The search concerns GaN (wurtzite): which strain along [11-20] under uniaxial stress gives a volume per atom of 11.75 Å³, within 0.01 Å³? It is carried out with MACE-MPA-0 in MACE 0.3.16. Calculations are possible at -1.2, 0, +1.2 and +2.4 % and at no other setting.

The first run is made at −1.2 %. Result: 11.59 Å³. So far the result is too low. It is known that stretching a crystal usually gives it more volume. The next setting was therefore +1.2 %, which gave 11.75 Å³. This is within the tolerance of the target, and the search ends.